# Biaxial strain in its plane needed for a given film height in PtSnS4 (single layer)

The aim is to find the biaxial strain in its plane at which PtSnS4 (single layer) has a film height of 2.718 Å, within 0.006 Å. Method: PBEsol in VASP. Runs are possible only at the following settings: 0, +1.2, +2.4 and +3.6 %.

Starting at 0 % gives 2.797 Å. Starting at the extreme setting left a value that is too high. Every remaining setting lies on one side. The next run uses +2.4 % and gives 2.718 Å. This meets the target of 2.718 Å within the tolerance, and the search ends after two runs.